Searching among crystals that contain germanium for a chosen estimated Vickers hardness

We seek a crystal with an estimated Vickers hardness of 4.01 GPa, within 0.50 GPa, among 13 crystals that contain germanium. Each candidate is calculated in turn with GFN1-xTB, using tblite. The starting point is the mean nearest-neighbour distance of each candidate, taken from earlier calculations. The table lists them.

```
candidate,mean nearest-neighbour distance (Å)
Si3GeSn4 (Cm),2.4899
SiGeC6 (P-4m2),1.7048
Si3Ge2SnC2 (Cm),2.0806
GeC (P6_3mc),2.0038
Si6GeSn (Cm),2.4411
Si2Ge7Sn (Imm2),2.4828
Si7Ge4Sn3 (Cm),2.4501
Ge4C (I-4m2),2.2998
Si5Ge6Sn (P3m1),2.4666
SiGeSn2 (Imm2),2.5006
SiGe7 (Amm2),2.4912
Si2Ge5Sn3 (R3m),2.5184
SiGe7Sn2 (Imm2),2.5034
```

In crystals that contain germanium, the estimated Vickers hardness and the mean nearest-neighbour distance have mostly varied in opposite directions in earlier results. The search relies on this tendency when choosing candidates.

Si6GeSn is calculated first. The result is 5.96 GPa.

The result is above the target. Moving to a larger mean nearest-neighbour distance leads to SiGe7Sn2, whose mean nearest-neighbour distance is 2.5034 Å. The calculation gives 4.75 GPa.

The target lies below this value. The next crystal should have a larger mean nearest-neighbour distance, and Si2Ge5Sn3, at 2.5184 Å, is chosen. Its result is 3.75 GPa.

This is the crystal that was looked for. No further candidate needs to be examined.